The question was which of 8 films that contain tellurium had an ionisation energy of 5.8 eV, within 0.1 eV. I calculated the ionisation energy for one candidate at a time with PBEsol+D3 in GPAW 26.7.0. The structures were not relaxed in these runs, as that had already been done with r2SCAN.

I started from the band gap values that earlier calculations had produced for the candidates:

```
candidate          crystal structure    film  band gap (eV)
ZnHgTeS(11-20)                  P3m1   8.6 Å           1.21
MgCd2Te2Se(11-20)               P3m1   8.9 Å           1.72
BeCd4Te3Se2(010)                  Cm   6.5 Å           1.69
ZnHgTeSe(11-20)                  R3m   4.3 Å           1.93
MgTe(10-10)                 wurtzite  11.9 Å           2.42
HgZnTe2(11-20)                   R3m  11.1 Å           0.89
Cs2TeCl6(111)                  Fm-3m  18.1 Å           2.67
Mg5Te3Se2(100)                  C2/m  13.7 Å           1.21
```

Among films that contain tellurium, earlier results showed band gap and ionisation energy mostly rising together: a larger band gap usually meant a higher ionisation energy. This guided the choice.

The first candidate was ZnHgTeSe(11-20), and its ionisation energy came out as 5.4 eV.

The result was below the target, so the next candidate needed a larger band gap. I chose Cs2TeCl6(111) (2.67 eV), which gave 6.1 eV.

From a linear estimate based on the last two results, the target corresponded to a band gap of roughly 2.35 eV. The closest remaining candidate was MgTe(10-10), at 2.42 eV, which gave 5.8 eV.

With this crystal inside the tolerance, the search was complete after three runs.